Using vdW-DF-cx in SIESTA, we will search for the pressure at which the mean nearest-neighbour distance of La2O3 (P-3m1) comes to 2.423 Å, allowing a deviation of 0.002 Å. Keep in mind that runs can only be done at the following settings: 0, 2, 4, 6 and 8 GPa.

Our first try is at 0 GPa, and it gives 2.433 Å. So far the value is too high. Since pressure usually brings the atoms closer together, the next setting should lie on the side this points to, so we try 2 GPa. It gives 2.423 Å. Here the result matches the target of 2.423 Å within the tolerance, and the search ends.